To find out at which share of Ti replaced by Ta the distance to the site's neighbours of Ti10Ga6C (P-31m) equals 2.696 Å to within 0.001 Å, a series of r2SCAN+SOC calculations was run in the unnamed plane-wave code. Only the settings 0, 3.33, 5 and 10 % were available for the runs.

At 0 %, the first calculation gives 2.674 Å. A value below the target was obtained in the first run, which used a setting at one end of the range. The search is therefore continued on the one remaining side, with 5 %. The result is 2.694 Å. Because the last step was in the right direction but too small, 10 % was tried next, further along, and it gives 2.696 Å. That is within the tolerance, so this run concluded the search.